Target: a distance to the site's neighbours of 2.532 Å (tolerance 0.005 Å) for SrO2 (Cmcm), adjusted through the share of Sr replaced by Ba. Method: HISS, the unnamed code. Within this data set, the setting takes the values 0, 6.25, 12.5 and 25 % only.

Starting at 12.5 %, the calculation gives 2.634 Å.

The result lies above the target. A second run at 0 %, needed to establish the direction, gives 2.534 Å.

The result agrees with the target of 2.532 Å within the tolerance, so no further runs were made.